I search for the biaxial strain in the (0001) plane that brings the minimum direct gap of WMoSe4 (P-6m2) to 1.30 eV ± 0.02 eV, calculating with PBEsol in Elk. The crystal structures were relaxed beforehand with rev-vdW-DF2. Runs are available at -2, -1, 0, +1 and +2 % and at no other settings.

The first run, at −2 %, gives 1.50 eV. My first run used the setting at one end of the range, and its result came out too high. That leaves only settings on one side, so I ran 0 % next, which gives 1.29 eV. The value is close enough to 1.30 eV, so I end the search after two runs. An interpolation between the runs places exactly 1.30 eV near −0.10 %.